The aim is to find the strain along [010] under uniaxial stress that brings the uniaxial stress of HfTiN (Cmmm) to 5.8 GPa, within 0.7 GPa. We answer this with MACE-MPA-0 in MACE. The available settings are limited to -2.4, -1.2, +1.2 and +2.4 %.

At -1.2 %, the first calculation yields -3.5 GPa. We know that more stretching needs more tensile stress. As the present value is too low, the search continues with +1.2 % and obtains 3.1 GPa. The last two runs define a straight line that meets the target at about +2.2 %. We therefore calculate at +2.4 %, the nearest option, which gives 5.9 GPa. This value is within the tolerance, which ends the search.